## Which of the crystals that contain cadmium has the wanted band gap

This entry searches 9 crystals that contain cadmium for a band gap of 0.781 eV, within 0.060 eV. Each candidate is calculated in turn with PBE in VASP.

The table lists the formation energy of each candidate, taken from earlier calculations.

```
candidate             formation energy (eV/atom)
Ca2ZnCdO4 (Cm)                           −2.0199
Sc2CdSi2O8 (P-3c1)                       −2.7556
ZnCd3Se2S2 (Pmm2)                        −0.6418
Cs2Y2Cd2Te5Se (Amm2)                     −1.1488
CaMgCdS3 (P-62m)                         −1.2143
Li4Zn3CdAs4 (P-43m)                      −0.5069
CdCu2 (P6_3/mmc)                          0.0090
ZnCdSn2O4 (Pm)                           −1.1560
BeCd2 (Amm2)                              0.2845
```

For crystals that contain cadmium, the band gap mostly falls as the formation energy rises. Earlier results show this. The choice of the next candidate follows it.

First candidate: CaMgCdS3, with a band gap of 1.592 eV. The result is above the target. The next candidate should have a higher formation energy. Li4Zn3CdAs4, at −0.5069 eV/atom, gives 0.341 eV. A straight line through the last two results puts the target at a formation energy of about −0.7557 eV/atom. Of the candidates left, ZnCd3Se2S2 comes nearest, with −0.6418 eV/atom. It gives 0.774 eV. This crystal is the match. The search took three runs.